Searching films with (010) faces that contain oxygen for a given electron affinity

The runs below search 14 films with (010) faces that contain oxygen for one whose electron affinity is 3.3 eV, allowing 0.1 eV either way. Each run covers one candidate and uses PBE in GPAW 26.7.0.

Earlier calculations give the band gap for every candidate, as shown in the following table.

| candidate | crystal structure | film | band gap (eV) |
|---|---|---|---|
| TeO2(010) | P2_12_12_1 | 10.2 Å | 2.909 |
| SnO2(010) | Pbcn | 8.7 Å | 0.996 |
| HfO2(010) | Pca2_1 | 10.1 Å | 3.528 |
| GeSe2O6(010) | P2_1/c | 7.0 Å | 3.269 |
| MgZn4CdO6(010) | Cm | 5.0 Å | 1.799 |
| ZrGeO4(010) | Cmmm | 10.1 Å | 0.672 |
| TiSnPb2O6(010) | Amm2 | 12.0 Å | 2.054 |
| Mg3ZnO4(010) | C2/m | 6.0 Å | 1.504 |
| SiO2(010) | Pna2_1 | 14.3 Å | 3.777 |
| MgHf2O5(010) | Cmcm | 10.3 Å | 3.578 |
| LiPbIO(010) | C2/m | 10.1 Å | 2.636 |
| ZrTiPb2O6(010) | Amm2 | 12.0 Å | 2.432 |
| MgZn2O3(010) | Imm2 | 19.6 Å | 1.492 |
| In2O3(010) | Pbcn | 5.6 Å | 0.578 |

Within films with (010) faces that contain oxygen, previous results show an opposite trend between the two properties: as the band gap increases, the electron affinity mostly decreases. The next candidate is chosen with this in mind.

The search starts with ZrTiPb2O6(010), whose electron affinity turns out to be 2.9 eV. That is below the target. The next candidate therefore has a smaller band gap: TiSnPb2O6(010), at 2.054 eV, which gives 3.3 eV. It matches the target of 3.3 eV, so the search ends here.